Goal: find which of 12 crystals of four elements has a maximum atomic spin moment of 3.14 μB, within 0.10 μB. We calculate the maximum atomic spin moment one candidate at a time with PBE in GPAW.

Earlier calculations give the mean nearest-neighbour distance for all candidates, collected in this table.

\begin{tabular}{lrr}
\hline
candidate & structure & mean nearest-neighbour distance (Å) \\
\hline
MnFeNi3Pt3 & P4mm & 2.58 \\
CrFeCN & P3m1 & 1.91 \\
Ti2VWO8 & C2/m & 1.96 \\
La2TiFeO6 & Fm-3m & 2.12 \\
MnTl2CoBr6 & P-3m1 & 2.78 \\
MnCo2RuGe2 & P-3m1 & 2.47 \\
Ba2HfCrO6 & P4/mmm & 2.16 \\
CoNiSiGe & P4mm & 2.44 \\
MnCrTl2Cl6 & P4/mmm & 2.69 \\
Mn6GeSnC2 & P4/mmm & 2.08 \\
Mn2InCuTe4 & I-42m & 2.66 \\
MnNiPdPt & Pmmm & 2.68 \\
\hline
\end{tabular}

The choice is guided by earlier results for crystals of four elements, where a larger mean nearest-neighbour distance mostly came with a larger maximum atomic spin moment.

First candidate: Mn2InCuTe4, with a maximum atomic spin moment of 3.97 μB.

Since the value exceeds the target, the next candidate is CoNiSiGe, whose mean nearest-neighbour distance is smaller at 2.44 Å. Its result is 0.43 μB.

A straight line through the last two results puts the target at a mean nearest-neighbour distance of about 2.61 Å. Of those left, MnFeNi3Pt3 (2.58 Å) is closest, and it gives 3.43 μB.

From a straight line through the last two results, we'd want a mean nearest-neighbour distance near 2.57 Å. MnCo2RuGe2 comes nearest (2.47 Å) and gives 3.02 μB.

After four runs, the search ends without a suitable crystal. By the guiding rule and what we've computed, its mean nearest-neighbour distance should lie between 2.47 Å and 2.58 Å. No untried candidate does. The best we got was 3.02 μB, for MnCo2RuGe2.